Searching films with (100) faces for a target ionisation energy

Sought: a crystal among 11 films with (100) faces with an ionisation energy of 7.776 eV, to within 0.100 eV. Calculations use r2SCAN in VASP 6.6.1, one candidate after another. Earlier calculations give the band gap of each candidate, as listed below.

| candidate | crystal structure | film | band gap (eV) |
|---|---|---|---|
| SiO2(100) | P4_12_12 | 5.0 Å | 6.627 |
| GaB2As3(100) | Imm2 | 3.6 Å | 1.655 |
| GaB2N3(100) | Imm2 | 8.2 Å | 2.561 |
| AlGa4As5(100) | Imm2 | 8.1 Å | 1.360 |
| YScInN3(100) | C2/m | 14.7 Å | 0.870 |
| K2S3(100) | Cmc2_1 | 10.8 Å | 1.752 |
| Mg4HgTe5(100) | I-4 | 15.3 Å | 0.970 |
| GaInSb2(100) | Pmn2_1 | 6.7 Å | 0.462 |
| Sr2ZrTiO6(100) | I4/m | 8.4 Å | 3.374 |
| Sr2MgWO6(100) | I4/m | 11.0 Å | 2.166 |
| Zn5TeSe2S2(100) | Imm2 | 4.0 Å | 2.299 |

Earlier results for films with (100) faces link band gap and ionisation energy: where the band gap is larger, the ionisation energy is mostly higher. This rule guides the search.

K2S3(100) comes first. Its ionisation energy is 4.895 eV. Since the value is too low, SiO2(100) follows, with its larger band gap of 6.627 eV. The result is 8.931 eV. That lies above the target. Choosing a smaller band gap leads to Sr2ZrTiO6(100), at 3.374 eV, which gives 6.262 eV. After three runs, the search ends without a match. The results and the search rule point to a band gap between 3.374 eV and 6.627 eV, and none of the remaining untried candidates lies in that range. The closest was SiO2(100), with 8.931 eV.